Setting the ionisation energy of PbBr2 (R-3m) through the number of layers

For PbBr2 (R-3m), the aim is to find the number of layers at which the ionisation energy becomes 7.301 eV, within 0.010 eV. This was done with LDA, using Quantum ESPRESSO 7.5. I should mention that the geometries were relaxed with rVV10 before these calculations were done. Keep in mind that we can run it at 1, 2, 3 and 5 layers, and at no other setting.

I started at 3 layers, which gave 7.127 eV. This is below the target, but a single run doesn't show which way to move. A second run at 2 layers gave 7.180 eV. The result moved towards the target but didn't reach it, so I went on to 1 layer, which gave 7.299 eV. That meets the target within the tolerance, so there was no need to go further. In all, the search used three runs.